Selecting films that contain silicon by their electron affinity

Calculations with SCAN in VASP 6.6.1 were used to find which of 15 films that contain silicon has an electron affinity of 3.728 eV, within 0.080 eV. We calculated one candidate at a time. The geometries come from an earlier relaxation with PBE.

Earlier calculations provide the band gap for every candidate. These values are given in the following table.

```
candidate,crystal structure,film,band gap (eV)
SiGeO4(001),P2_1/c,7.1 Å,3.57
Si4SeO7(010),–,"9 Å, Se at the surface",1.03
Si5Ge2C(100),I-4,5.3 Å,0.73
Si3N4(0001),P6_3/m,5.9 Å,2.55
CdSiN2(11-20),R3m,9.5 Å,0.49
SiC2(11-20),P3m1,8.8 Å,0.16
Si5Ge(100),Imm2,"3.9 Å, H-capped",2.36
SiGe(001),Pmma,"22.4 Å, H-capped",0.91
TiPtSi(110),half-Heusler,10.4 Å,0.19
SiGe2(100),I-4m2,"8.0 Å, H-capped",1.44
Si2Sn(100),C2/m,"6.2 Å, H-capped",1.34
SiGe2C3(010),Cm,9.6 Å,0.20
Si2N2O(110),Cmc2_1,18.9 Å,4.19
TiSiO4(010),Cmmm,15.9 Å,1.25
Si5Te2O8(001),–,"9 Å, Te at the surface",1.85
```

Among films that contain silicon, a larger band gap mostly goes with a smaller electron affinity, according to earlier results. We use this to guide the search.

Si5Ge2C(100) was calculated first and gave an electron affinity of 4.343 eV. The value was too high. The next candidate, SiGe2(100), has a larger band gap of 1.44 eV, and it gave 3.294 eV. The last two results define a straight line that reaches the target at a band gap of about 1.15 eV. The nearest remaining candidate, TiSiO4(010) with 1.25 eV, gave 6.636 eV. To lower the result, the next candidate needed a larger band gap. Si2Sn(100), with 1.34 eV, gave 3.685 eV. It is therefore the crystal that was looked for. The search required four runs.